The aim is to find the thickness of a film with (0001) faces at which MgTiO3 (R-3) has an electron affinity of 0.978 eV to within 0.030 eV, using HSEsol in the unnamed code. The geometries used here come from an earlier relaxation with r2SCAN. We can carry out calculations at 4.6, 9.2, 13.9 and 18.5 Å, and at no other settings.

At 9.2 Å the result is 1.504 eV. That is too high, and one run does not show which way to go, so we tried 18.5 Å next, which gives 1.565 eV. That step went the wrong way, so we tried 4.6 Å, on the other side, which gives 0.966 eV. That is within the tolerance of the target, so the search stops here.